I looked for the share of Al replaced by Ga that brings the lattice parameter c of AlIn3As4 (R3m) to 14.2469 Å, within 0.0020 Å, using MACE-MPA-0 in MACE. Keep in mind that runs are only possible at 0, 33.3, 66.7 and 100 %, so the answer has to be one of those settings.

At 100 %, the first calculation comes out at 14.2924 Å.
Since the first run used an extreme setting and its value was too high, the search can only move one way from there. The next run, with 33.3 %, gave 14.2647 Å.
Still not there, though the change went the right way. The next run, at 0 %, gives 14.2471 Å.
That sits within the tolerance of the target, so no further runs are needed. Total: three runs.